The question here is at which pressure the minimum direct gap of AlB4N5 (Cm) reaches 2.249 eV, within 0.020 eV. We answer it with LDA calculations in GPAW 26.7.0. The geometries going into these calculations come from a prior relaxation with rev-vdW-DF2. Calculations are possible at 0, 4, 8 and 12 GPa, and at no other settings.

Our first setting is 0 GPa, which gives 2.621 eV. With the first run at the end of the range already too high, every remaining candidate lies on one side. The workflow picks 4 GPa and obtains 2.398 eV.

A linear estimate from the last two runs suggests 6.7 GPa. The nearest setting on offer is 8 GPa, and it gives 2.261 eV. That is close enough to 2.249 eV, and the search ends after three runs.